### A crystal with a given effective hole mass among crystals that contain aluminium

The task is to find, among 11 crystals that contain aluminium, a crystal whose effective hole mass is 1.390 mₑ within 0.040 mₑ. Each candidate is calculated in turn with r2SCAN+rVV10, using VASP 6.6.1. All calculations start from structures that had been relaxed with r2SCAN. Table: band gap for each candidate, taken from earlier calculations.

| candidate | structure | band gap (eV) |
|---|---|---|
| ScAl2In2N5 | I-4m2 | 1.5 |
| AlGa3InSb4As | Cm | 0.5 |
| Al4SeC2S | I-4 | 1.8 |
| Al7As6P | R3m | 1.7 |
| Al4As2PN | Cm | 0.4 |
| Al2CO | I-42d | 2.3 |
| LaAl2BiO6 | Imm2 | 3.8 |
| ScAlIn2N4 | I-4m2 | 1.3 |
| YAl4N5 | I4/mmm | 1.1 |
| La2LuAl3O9 | P-3m1 | 3.8 |
| Sc5Al3N8 | P-6m2 | 1.7 |

Earlier results for crystals that contain aluminium show that those with a larger band gap mostly have a larger effective hole mass. This guides the choice of the next candidate.

1. We start with Al2CO and obtain 1.301 mₑ.
2. This is too low, so the next candidate has a larger band gap: LaAl2BiO6, at 3.8 eV. It gives 1.394 mₑ.

Its value matches the target of 1.390 mₑ within the tolerance, so this is the crystal we were looking for.